Screening crystals of three elements by Debye temperature

A Debye temperature of 178.62 K is wanted, within 20.00 K. The candidates are 13 crystals of three elements. Each is calculated in turn, with PET-OMat-S in UPET.

For each candidate, volume per atom has already been calculated. The results are given in the table.

| candidate | structure | volume per atom (Å³) |
|---|---|---|
| Pt2WMo5 | P-4m2 | 15.7 |
| Zr3CN2 | Immm | 12.4 |
| TiNbSi4 | F222 | 14.5 |
| Sc4InN5 | I4/m | 11.8 |
| Ti3NbN4 | R-3m | 10.0 |
| AlCo5Si4 | P4/mmm | 11.0 |
| NaAgCl2 | R-3m | 22.6 |
| CaZrC4 | C2/m | 13.1 |
| SnPb4Se5 | I4/mmm | 29.6 |
| Ru4Ge3Sn | R3 | 15.4 |
| GaIrRe6 | P4/mmm | 14.9 |
| CoPd2Si6 | P-3m1 | 15.0 |
| Fe2Pd3Pt3 | P4mm | 14.8 |

Earlier results are available for crystals of three elements. They show that those with a larger volume per atom mostly have a lower Debye temperature, and the candidates are chosen accordingly.

The first choice is GaIrRe6, with a result of 256.97 K.

Too high a value is found. Next comes Pt2WMo5, whose volume per atom is larger, at 15.7 Å³. The result is 313.95 K.

For Pt2WMo5, the value moved the wrong way. The volume per atom is therefore not the only factor. The search goes on. To bring the result down, a crystal with a larger volume per atom is chosen, namely NaAgCl2 at 22.6 Å³, and it yields 179.64 K.

This is the crystal that was looked for, and the search ends.